Search over biaxial strain in the (001) plane for a target volume per atom in Zr2CrMo5N8 (P2/m)

The objective was a volume per atom of 10.63 Å³ (tolerance 0.03 Å³) for Zr2CrMo5N8 (P2/m), adjusted through the biaxial strain in the (001) plane. Runs were done in VASP with PBEsol. Only the settings 0, +1.2, +2.4 and +3.6 % were available for runs.

A first calculation at +2.4 % returned 10.44 Å³. The last result was too low. The next setting, +3.6 %, was chosen on the side indicated by the fact that stretching a crystal usually gives it more volume. It gave 10.62 Å³. The search ended at +3.6 %, where 10.62 Å³ met the target. It required two runs in all.